We look for the pressure at which LaLuO3 (P3m1) has a static permittivity of 21.04, within 0.30, and run PBE calculations in VASP to find it. For this question, the data set offers runs at 0, 4, 8 and 16 GPa and nowhere else.

At 0 GPa, the first calculation yields 23.58.

A value that is too high at the outermost setting leaves only one direction open. The search therefore tries 4 GPa next and obtains 21.15.

That matches the target of 21.04 within the tolerance, and the search ends after two runs.